Using the unnamed code with PBEsol, we search for the biaxial strain in the (001) plane at which GaIn3Sb3P (Pmm2) reaches a volume per atom of 31.238 Å³, within 0.030 Å³. Calculations are available only at the following settings: 0, +0.75, +1.5 and +2.25 %.

Our starting point is 0 %, which gives 30.642 Å³. The value so far is too low. Since stretching a crystal usually gives it more volume, the next setting should lie on the side this indicates, so we try +0.75 %. It gives 30.857 Å³. A straight line through the last two runs reaches the target at about +2.08 %. The nearest available setting is +2.25 %, which gives 31.228 Å³. With this, the target of 31.238 Å³ is met within the tolerance, and the search is complete.